# Finding the strain along [010] under uniaxial stress at which SrZrO3 (Pnma) reaches a set density

Using PBEsol in Quantum ESPRESSO, I search for the strain along [010] under uniaxial stress that gives SrZrO3 (Pnma) a density of 5.489 g/cm³, with a tolerance of 0.004 g/cm³. Only the following settings can be used for a run: -1.5, -0.75, 0, +0.75 and +1.5 %.

My first run is at −1.5 % and gives 5.555 g/cm³.

At this point the result was too high. It is known that stretching a crystal usually lowers its density, so the next run used 0 % and gave 5.512 g/cm³.

A linear estimate from the last two runs puts the target near +0.80 %, so I run at +0.75 %, the closest setting available. It gives 5.492 g/cm³.

The value is within the tolerance, which completes the search in three runs.